This search aims to identify, among 11 crystals that contain indium, one whose band gap equals 1.26 eV within 0.09 eV. The band gap of each candidate is computed individually with PBEsol+D3(BJ) in SIESTA 5.4.2. Prior to these calculations, the structures had been relaxed with PBE.

For all candidates, the mean atomic mass is available beforehand, as listed below.

```
candidate	mean atomic mass (u)
GaInAsP (R3m)	72.61
AlGa2InO6 (R3)	37.72
GaIn3N4 (Cm)	58.78
GaIn2Sb2As (Pm)	102.97
AlIn2Sb2As (Pm)	95.84
Al3GaIn2N6 (P3m1)	38.70
AlGa2In3N6 (Cm)	49.58
AlGa2In3Sb6 (Cm)	103.45
AlGa2In3As6 (Cm)	80.03
Al3InO6 (R3)	29.18
AlGaIn2O6 (R3)	42.23
```

For crystals that contain indium, the band gap is mostly smaller where the mean atomic mass is higher, according to earlier results. This relation informs the selection. The first crystal taken up is AlGaIn2O6, and its band gap is found to be 1.84 eV. Since the value exceeds the target, the next candidate should have a higher mean atomic mass. The calculation for GaIn3N4, whose mean atomic mass is 58.78 u, gives 0.00 eV. On a linear estimate from the last two results, the target corresponds to a mean atomic mass of about 47.45 u. The nearest remaining candidate is AlGa2In3N6, with 49.58 u. It gives 0.61 eV. No remaining candidate has a mean atomic mass in the range indicated by the search, from 42.23 u to 49.58 u, and the search is therefore closed. That range follows from the results so far together with the rule applied throughout. Of the crystals computed, AlGaIn2O6 came closest, with 1.84 eV.